Strain along [001] under uniaxial stress required for a target maximum zone-centre phonon frequency without LO shift in BN (Fmm2)

Calculations with rev-vdW-DF2 in VASP 6.6.1 were used to find the strain along [001] under uniaxial stress at which the maximum zone-centre phonon frequency without LO shift of BN (Fmm2) came to 1396.42 cm⁻¹, to within 4.00 cm⁻¹. Runs were available for -3, -2, -1 and 0 %, and only for these.

The first run, at 0 %, gave 1341.88 cm⁻¹. Next came -2 %, which gave 1398.31 cm⁻¹. It was chosen because the first run, made at an extreme setting, had given a value that was too low, leaving settings on one side only. This lay close enough to 1396.42 cm⁻¹, and the search was ended after two runs. Interpolated between the runs, exactly 1396.42 cm⁻¹ would have been reached at about -1.93 %.